The task: find, among 15 crystals that contain nitrogen, a crystal whose band gap equals 0.6 eV to within 0.1 eV. PBE calculations in VASP handle one candidate at a time.

Earlier calculations supply the mean nearest-neighbour distance for all candidates. We list them in the table below.

| candidate | structure | mean nearest-neighbour distance (Å) |
|---|---|---|
| AgPbN | P6_3mc | 2.42 |
| HfTa3W2N6 | Pmm2 | 2.20 |
| Si2N2O | Imm2 | 1.68 |
| ScGaIn2N4 | P3m1 | 2.08 |
| Hf2MoCN2 | Imm2 | 2.20 |
| MgGePN | P3m1 | 2.05 |
| ZrZn4Si2GeN8 | P1 | 1.87 |
| AlB2N3 | I-4m2 | 1.65 |
| ZnGeN2 | R-3m | 2.10 |
| Ga2B2SbN3 | Amm2 | 1.67 |
| Zr3TiN4 | P4/mmm | 2.21 |
| BaTeCNCl | P2_1/m | 2.08 |
| Y2ScAsN4 | Pmm2 | 2.21 |
| Zr4Hf3N7 | Immm | 2.26 |
| In3AsN2 | P3m1 | 2.26 |

For crystals that contain nitrogen, earlier results link a larger mean nearest-neighbour distance mostly to a smaller band gap. We pick candidates with this in mind.

A first calculation for In3AsN2 yields 0.0 eV.

The result falls short of the target. Next comes HfTa3W2N6, whose mean nearest-neighbour distance is smaller at 2.20 Å, and it yields 0.0 eV.

The value lies below the target, so the next candidate has a smaller mean nearest-neighbour distance: ZnGeN2 at 2.10 Å, giving 0.7 eV.

This meets the target 0.6 eV, so this crystal is the one we look for. The search ends after three runs.